Runs with PBE in CP2K are used to determine the biaxial strain in the (001) plane at which Si3Ge3SnC (Cm) has a volume per atom of 21.21 Å³, within 0.06 Å³. The settings open to calculation are limited to -1.5, 0, +1.5 and +3 %.

Starting at 0 %, the result is 20.34 Å³. At this stage the result is too low. It is known that stretching a crystal usually gives it more volume, so the search moved to +1.5 %, which gave 20.76 Å³. A straight line through the last two runs reaches the target at about +3.1 %. The nearest available setting is +3 %, which gives 21.19 Å³. The result is within the tolerance, and no further runs are needed.